Which of 11 crystals that contain palladium has a maximum zone-centre phonon frequency without LO shift of 294 cm⁻¹, within 7 cm⁻¹? The maximum zone-centre phonon frequency without LO shift is calculated for one candidate at a time with PET-MAD-S 1.6 in UPET.

Earlier calculations provide the mean nearest-neighbour distance for every candidate, as shown below.

```json
[
  {"candidate": "Pd3Mo", "structure": "I4/mmm", "mean nearest-neighbour distance (Å)": 2.7256},
  {"candidate": "ZrPdSn", "structure": "half-Heusler", "mean nearest-neighbour distance (Å)": 2.7511},
  {"candidate": "Al2Pd", "structure": "antifluorite", "mean nearest-neighbour distance (Å)": 2.5620},
  {"candidate": "PdPtSi", "structure": "half-Heusler", "mean nearest-neighbour distance (Å)": 2.4615},
  {"candidate": "TaPdGe", "structure": "P4/nmm", "mean nearest-neighbour distance (Å)": 2.5944},
  {"candidate": "CuPd2Sb", "structure": "P-6m2", "mean nearest-neighbour distance (Å)": 2.6238},
  {"candidate": "Ti4PdPt3Si4", "structure": "P-43m", "mean nearest-neighbour distance (Å)": 2.5352},
  {"candidate": "Zr2TiPdSi4", "structure": "Pm", "mean nearest-neighbour distance (Å)": 2.5078},
  {"candidate": "InAuPd2", "structure": "P4/mmm", "mean nearest-neighbour distance (Å)": 2.8328},
  {"candidate": "TiPdSi2", "structure": "Pmn2_1", "mean nearest-neighbour distance (Å)": 2.5350},
  {"candidate": "SrPdP", "structure": "P6_3/mmc", "mean nearest-neighbour distance (Å)": 2.6865}
]
```

The choice is guided by earlier results for crystals that contain palladium, in which the maximum zone-centre phonon frequency without LO shift is mostly lower where the mean nearest-neighbour distance is larger. The first calculation, of CuPd2Sb, yields 214 cm⁻¹. To raise the result, Zr2TiPdSi4, with a smaller mean nearest-neighbour distance of 2.5078 Å, is calculated next: 434 cm⁻¹. From the last two results, a linear estimate gives a mean nearest-neighbour distance of about 2.5816 Å. The closest candidate left is TaPdGe (2.5944 Å), which gives 234 cm⁻¹. A straight line through the last two results puts the target at a mean nearest-neighbour distance of about 2.5684 Å. Of those left, Al2Pd comes nearest (2.5620 Å) and gives 273 cm⁻¹. The last two results, joined by a straight line, point to a mean nearest-neighbour distance near 2.5446 Å. Among those left, Ti4PdPt3Si4 at 2.5352 Å is closest, and it gives 375 cm⁻¹. The results so far and the search rule place the sought crystal at a mean nearest-neighbour distance between 2.5352 Å and 2.5620 Å, but none of the remaining candidates falls in this range. The closest result, 273 cm⁻¹, was obtained for Al2Pd.